At which biaxial strain in the (110) plane does the electronic permittivity of LiCl (rock salt) come to 3.042 within 0.004? This was determined from a series of PBEsol calculations performed with VASP. Runs are available at -2, -1, 0, +1 and +2 % and at no other settings.

The first run, at 0 %, gives 3.082. This is too high, and since a single run does not indicate which direction to take, a second run was performed at −2 %. It gives 3.123.

From the last two runs, a linear estimate puts the target at approximately +2.0 %. At +2 %, the closest available setting, the value is 3.042. This lies within the tolerance, and the search ends here.